Among 9 crystals of space group P-42m, I looked for a band gap of 0.85 eV to within 0.07 eV, calculating one candidate at a time with PBE in the unnamed code. I started from earlier calculations, which provide the mean nearest-neighbour distance of every candidate, as listed below.

```
candidate   mean nearest-neighbour distance (Å)
ScAlIn2N4                                2.0181
GeSnC14                                  1.6841
ScAlB2N4                                 1.7443
TaSiGe4Pb2                               2.5431
Li6WSiSe8                                2.4143
Al5Au4Sn3                                2.6886
Li6WSiS8                                 2.2790
NaAgO                                    2.1084
Li6WSiTe8                                2.6338
```

In earlier results for crystals of space group P-42m, a larger mean nearest-neighbour distance is mostly paired with a smaller band gap. I used that pattern to decide which candidate to try.

1. I started with TaSiGe4Pb2, which gives 0.00 eV.
2. The value is too low, so the next candidate has a smaller mean nearest-neighbour distance: NaAgO, at 2.1084 Å, giving 0.69 eV.
3. By a straight line through the last two points, the target should lie at a mean nearest-neighbour distance near 2.0076 Å. I chose ScAlIn2N4 (2.0181 Å) and got 1.38 eV.

So the trail goes cold. The rule behind my search, read together with the values already in hand, points to a mean nearest-neighbour distance somewhere from 2.0181 Å to 2.1084 Å. None of the untried crystals has one there. Of everything I computed, NaAgO came nearest, with 0.69 eV.